One by one, 12 crystals that contain aluminium can be calculated with PBEsol in VASP. The question is which of them has a formation energy of −0.6467 eV/atom, within 0.0300 eV/atom. The table shows the mean nearest-neighbour distance for every candidate, taken from earlier calculations.

```
candidate            mean nearest-neighbour distance (Å)
AlIn2Sb2P (Imm2)                                    2.62
Y3AlGa2N6 (Cm)                                      2.01
Al4CoNiAg2 (I4mm)                                   2.56
Al4RuOs (C2/m)                                      2.59
Al2GaIn2N5 (R3m)                                    1.94
ScAl2InAs4 (I4/mmm)                                 2.71
AlGa2InAsP3 (Cm)                                    2.39
AlCuBi2P2 (C2)                                      2.42
AlIn6Sb4P3 (R3m)                                    2.63
Al7Pt (Pmmm)                                        2.73
ZnAlCdAgS4 (I-4)                                    2.33
Ta2Al3C4 (P6_3/mmc)                                 2.05
```

Among crystals that contain aluminium, a larger mean nearest-neighbour distance has mostly gone with a higher formation energy in earlier results, and the search uses this to pick candidates.

For AlIn6Sb4P3, the first candidate, the result is −0.0840 eV/atom.

That is too high, so the next candidate should have a smaller mean nearest-neighbour distance: Ta2Al3C4, at 2.05 Å. It gives −0.2958 eV/atom.

The result is too high. Aiming lower, we pick a candidate with a smaller mean nearest-neighbour distance, namely Al2GaIn2N5 with 1.94 Å, and obtain −0.6363 eV/atom.

The value lies within the tolerance, which makes this crystal the answer to the search.